**Selecting among crystals that contain magnesium by formation energy**

The aim is to identify one of 16 crystals that contain magnesium with a formation energy of -1.07 eV/atom, accurate to 0.10 eV/atom, and PBEsol calculations in GPAW are carried out candidate by candidate. As a starting point, the volume per atom of every candidate is available from earlier calculations, and these values are given in the following table.

| candidate | structure | volume per atom (Å³) |
|---|---|---|
| MgIn3 | Cu3Au type | 23.605 |
| MgTiO3 | Cm | 9.796 |
| MgSiP2 | I-42d | 20.770 |
| MgSb2O6 | C2/m | 12.371 |
| MgPb | WC type | 25.834 |
| CaMgSi | P4/nmm | 22.849 |
| MgZrTa2O8 | P2 | 11.570 |
| MgZn2Se3 | Imm2 | 23.603 |
| MgHgS2 | P4/mmm | 19.242 |
| Mg2CdSnO4 | P4/mmm | 12.490 |
| Mg6SnAs | Amm2 | 21.924 |
| BaMgF4 | R-3m | 14.720 |
| MgZnSn2O4 | Cmmm | 13.499 |
| Mg2ZnCdS4 | Pm | 22.207 |
| Mg3Zn2Hg3Se8 | Cmm2 | 26.165 |
| SrMgCuBi2 | P3m1 | 28.602 |

Earlier results for crystals that contain magnesium show that those with a larger volume per atom mostly have a higher formation energy, and this trend guided the choice of candidates.

1. The first calculation, for MgZrTa2O8, returns -3.06 eV/atom.
2. Since the target is undershot, the next candidate is Mg2ZnCdS4, whose volume per atom is larger at 22.207 Å³, and it returns -1.07 eV/atom.

This crystal is therefore the one that was sought, and the search ended there.